Among 12 crystals of space group I4/mmm that contain palladium, we look for one whose transverse speed of sound equals 2.34 km/s within 0.02 km/s. LAMMPS calculates the transverse speed of sound at the EAM level for one candidate at a time. Earlier calculations supply the volume per atom for every candidate. The table collects these values.

| candidate | volume per atom (Å³) |
|---|---|
| Pd5Pt3 | 14.673 |
| Ta8Pd | 17.944 |
| CuPd3 | 14.108 |
| Fe2Ni5Pd | 11.699 |
| FeNi2Pd | 12.221 |
| Pd3Pt5 | 14.820 |
| Fe2CoPd | 12.493 |
| Ni2Pd | 12.380 |
| Fe3Pd4Pt | 13.598 |
| Fe3Pd2 | 12.748 |
| Ni2PdPt | 12.764 |
| Au3Pd5 | 15.554 |

Among crystals of space group I4/mmm that contain palladium, those with a larger volume per atom mostly have a lower transverse speed of sound, according to earlier results. We use this to choose the next candidate. We start with CuPd3, which gives 2.09 km/s. To raise the value, we pick a crystal with a smaller volume per atom, Ni2Pd at 12.380 Å³. It gives 2.33 km/s. The result lies within the tolerance, so this is the crystal we look for, found after two runs.